The task is to find which of 10 sheets that contain iodine has an electron affinity of 4.69 eV, within 0.08 eV. The electron affinity is calculated with PBE+D3(BJ) in GPAW, one candidate at a time.

The table below lists the band gap of each candidate, as known from earlier calculations.

```
candidate                         form  band gap (eV)
CrI2                      single layer          0.194
CdGeI6                    single layer          0.344
CuAgI2                    single layer          1.688
NiI2                      single layer          0.295
Ga2Te2ICl                     2 layers          1.626
LiAuI4                        2 layers          0.644
MgI2       parallel, I over a deeper I          3.803
CaPb3I8                   single layer          2.775
TeI                           2 layers          0.687
HgI2                          3 layers          1.371
```

Among sheets that contain iodine, a larger band gap has mostly gone together with a smaller electron affinity in earlier results, and the search makes use of this. The first candidate is CdGeI6, whose electron affinity comes out as 5.71 eV. The result lies above the target. We therefore turn to a crystal with a larger band gap, namely Ga2Te2ICl (1.626 eV), and obtain 4.06 eV. By a linear estimate the target should lie at a band gap of about 1.137 eV. No remaining candidate is closer than HgI2, at 1.371 eV, and its result is 4.62 eV. The result meets the target of 4.69 eV within the tolerance, and this crystal is the one sought.